Target strain normal to the plane of Si3Ge3N8 (R3): scan over biaxial strain in the (0001) plane

At which biaxial strain in the (0001) plane does the strain normal to the plane of Si3Ge3N8 (R3) come to −0.406 %, within 0.080 %? Runs with LDA in GPAW were made to find out. Only the settings -1.6, -0.8, +0.8 and +1.6 % were available for the runs.

The search began at +1.6 %, which gave −0.795 %. Because a crystal that is stretched in a plane usually gets thinner across it and the value so far was too low, the setting +0.8 % was tried next. It gave −0.407 %. That met the target of −0.406 % within the tolerance, so the search stopped.